# A crystal with a chosen minimum direct gap among crystals of space group R3m

Which of 11 crystals of space group R3m has a minimum direct gap of 0.476 eV, within 0.100 eV? We calculate the minimum direct gap for one candidate at a time, using r2SCAN in VASP 6.6.1. The structures used here come from an earlier relaxation with rev-vdW-DF2. The following table lists the mean atomic mass of the candidates, which is already known.

| candidate | mean atomic mass (u) |
|---|---|
| GeBi2Te2S2 | 116 |
| SnBiSbTe4 | 137 |
| BN | 12 |
| WSe2 | 114 |
| GeSb2S4 | 63 |
| GeBi2Te3Se | 136 |
| NbPb3PO8 | 67 |
| ZnSnS2 | 62 |
| AgPO3 | 37 |
| Ge2BiSbTe5 | 124 |
| GaInAsCl | 74 |

The choice was guided by earlier results for crystals of space group R3m. In that group, those with a higher mean atomic mass mostly have a smaller minimum direct gap.

The search begins with NbPb3PO8. Its minimum direct gap is 3.340 eV.

This is too high. So we pick a crystal with a higher mean atomic mass: SnBiSbTe4, with 137 u. It gives 0.419 eV.

It meets the target within the tolerance. The search needed two runs to find this crystal.